The goal is the biaxial strain in its plane at which WTeSe (single layer) has a maximum zone-centre phonon frequency without LO shift of 286.1 cm⁻¹, to within 0.7 cm⁻¹. Runs use LDA in GPAW. Only the settings 0, +1.2, +2.4 and +4.8 % are available for runs.

We start at 0 % and obtain 287.7 cm⁻¹. +1.2 % is tried next and gives 284.4 cm⁻¹. It was the only direction left, because the first run used an extreme setting and its value was too high. No setting reaches the target. 0 % and +1.2 % are neighbouring settings whose results bracket 286.1 cm⁻¹, but neither lies within the tolerance. The closer one is 0 %, with 287.7 cm⁻¹. A straight line between the two results reaches the target at about +0.6 %.